I look for the strain along [100] under uniaxial stress that gives TiSiGe (Fdd2) a volume per atom of 14.978 Å³, within 0.020 Å³. Method: PBEsol, run in GPAW. My choice is limited to 0, +1, +2 and +3 %.

The first run, at 0 %, gives 14.667 Å³. The value so far is too low. Since stretching a crystal usually gives it more volume, I moved to +1 %, which gave 14.767 Å³.

Drawing a straight line through the last two results, I expect the target at about +3.1 %. At +3 %, the nearest setting, the result is 14.979 Å³. That meets the target of 14.978 Å³, and I end the search.